The question here is at which biaxial strain in the (0001) plane the Fermi velocity of Hf (hcp) reaches 3.91 ×10⁵ m/s, within 0.02 ×10⁵ m/s. It is answered with PBE calculations in Elk 10.4.9. All structures were first relaxed with PBEsol, and the properties were then calculated on those geometries. Calculations for this entry are available only at -2, -1, 0, +1 and +2 %.

The first run, at 0 %, gives 4.00 ×10⁵ m/s. Since the result is too high and one run cannot indicate the direction, +2 % is tried next, with the result 4.17 ×10⁵ m/s. By a linear estimate from the last two runs, the target should lie near −1.1 %. Using the closest available setting, −1 %, gives 3.90 ×10⁵ m/s. The result lies within the allowed deviation from the target, so the search ends after three runs.

All runs from the steps above are collected in the table below, kept in the order in which they were done.

```
strain (%)  mean Fermi velocity (×10⁵ m/s)
0                                     4.00
2                                     4.17
−1                                    3.90
```